Crystals of three elements screened for a given maximum zone-centre phonon frequency without LO shift

Calculations with PET-OMat-S in UPET 0.3.1 were made, one candidate at a time, to find which of 12 crystals of three elements had a maximum zone-centre phonon frequency without LO shift of 629.93 cm⁻¹ within 20.00 cm⁻¹.

Values of the mean nearest-neighbour distance from earlier calculations are given below for all candidates.

```
candidate,structure,mean nearest-neighbour distance (Å)
TiNbO4,I4_1md,1.9952
TiMoSi,P3m1,2.5252
NiCuRu2,Cm,2.5266
Ga4CuIr,I422,2.6208
HfTa5C6,P-3m1,2.2434
ZnFeB8,C2/m,1.7847
VFe5Co4,P4/mmm,2.4625
CoIr2Si6,P-3m1,2.3807
YScSb4,Amm2,3.1204
Fe4Co3Pd,P4/mmm,2.4671
CoCu3Ag,I4mm,2.5463
MnInPt,P6_3/mmc,2.7275
```

The choice was guided by earlier results for crystals of three elements, in which a larger mean nearest-neighbour distance mostly went with a lower maximum zone-centre phonon frequency without LO shift.

1. Ga4CuIr came first and gave a maximum zone-centre phonon frequency without LO shift of 251.71 cm⁻¹.
2. Since the value fell short of the target, TiNbO4, with its smaller mean nearest-neighbour distance of 1.9952 Å, was taken next, giving 630.33 cm⁻¹.

This was the crystal that was sought, and the search stopped after two runs.